Searching among crystals that contain hafnium for a target volume per atom

Which of the 16 crystals that contain hafnium reaches a volume per atom of 29.2 Å³, within 0.4 Å³? The candidates are calculated in turn with PET-OMAD-S, using UPET 0.3.1. Each candidate's mean atomic mass is available beforehand and is shown in the table.

| candidate | structure | mean atomic mass (u) |
|---|---|---|
| HfRu | CsCl type | 139.78 |
| HfTi3Si2Ge2 | Pmm2 | 65.44 |
| Hf3Ti2N5 | C2/m | 70.12 |
| HfTe2 | Fd-3m | 144.56 |
| ZrHfTiN3 | I4mm | 59.93 |
| Hf4Si3GeS4 | I-42m | 83.26 |
| HfTi2NbN4 | P-6m2 | 52.89 |
| Hf2Ga | I4/mcm | 142.23 |
| Hf2SiC | R-3m | 99.27 |
| HfPbO3 | I4/m | 86.74 |
| Y2Hf2O7 | Fd-3m | 58.80 |
| ZrHfTiRuN4 | P2/m | 59.33 |
| MgHfAl2O6 | P4/mmm | 35.28 |
| HfTi2VSi4 | Pmm2 | 54.69 |
| ZrHfGe2 | P4/mmm | 103.74 |
| Zr2HfO6 | I4/mmm | 50.77 |

For crystals that contain hafnium, earlier results indicate that a higher mean atomic mass mostly goes with a larger volume per atom, and the choice of candidates is guided by this.

For Hf4Si3GeS4, taken first, the result is 16.4 Å³.

Too low. We move to a higher mean atomic mass and take HfTe2, whose mean atomic mass is 144.56 u. The result is 29.4 Å³.

With this value the target of 29.2 Å³ is met within the tolerance, and this crystal is taken as the one sought.